Among 9 crystals that contain zirconium, which one reaches a transverse speed of sound of 2.846 km/s within 0.090 km/s? The transverse speed of sound is calculated for a single candidate at a time, using PET-OMat-S in UPET. Each candidate comes with a known mean atomic mass, as listed below.

```
candidate    structure  mean atomic mass (u)
Zr2ZnPd         P4/mmm                    89
ZrHfTi2Si8        C222                    49
Zr3WO8              P1                    49
Zr3HfC4          Pm-3m                    63
ZrMoTe8           P422                   121
ZrTa3Si4            Pm                    93
ZrCo6Si2Ge4      P-6m2                    61
ZrHf2CN2        I4/mmm                    81
LaZrHf2           Pmm2                   147
```

Earlier results for crystals that contain zirconium show that those with a higher mean atomic mass mostly have a lower transverse speed of sound, and we use this to guide the choice. Our first choice is ZrHf2CN2. Its transverse speed of sound is 3.763 km/s. The value is too high. ZrTa3Si4 has a higher mean atomic mass, namely 93 u, so it comes next, giving 3.234 km/s. The result is above the target, so we pick a crystal with a higher mean atomic mass. ZrMoTe8, at 121 u, gives 1.702 km/s. No untried candidate has a mean atomic mass between 93 u and 121 u, which is where the results so far and the search rule place the wanted crystal. The search therefore closes here, after three runs, with ZrTa3Si4's 3.234 km/s as the closest result.